# Finding the biaxial strain in the (001) plane at which Ti3MoSi3Ge (Pm) reaches a given volume per atom

The volume per atom of Ti3MoSi3Ge (Pm) depends on the biaxial strain in the (001) plane. We seek the setting that gives 15.540 Å³, within 0.040 Å³, using calculations with PET-MAD-S 1.6 in UPET 0.3.1. Runs may be carried out at -2, -1, 0, +1 and +2 %, and at no other settings.

Starting at 0 %, we obtain 15.155 Å³. We know from physics that stretching a crystal usually gives it more volume. With the present value too low, the appropriate next setting is +2 %, and the calculation there gives 15.517 Å³. This value is close enough to 15.540 Å³, and the search is complete after two runs.